We look for the strain along [100] under uniaxial stress that brings the volume per atom of SrZnPdGe2 (I-4m2) to 20.20 Å³ (tolerance 0.02 Å³), calculating with PET-OMat-S in UPET. Runs are restricted to -1.5, 0, +1.5 and +3 %, and no other settings can be requested.

The first run, at 0 %, gives 20.35 Å³.

The value so far is too high. Since stretching a crystal usually gives it more volume, the next setting is -1.5 %, which gives 20.20 Å³.

That is close enough to the target of 20.20 Å³, and no further runs are needed.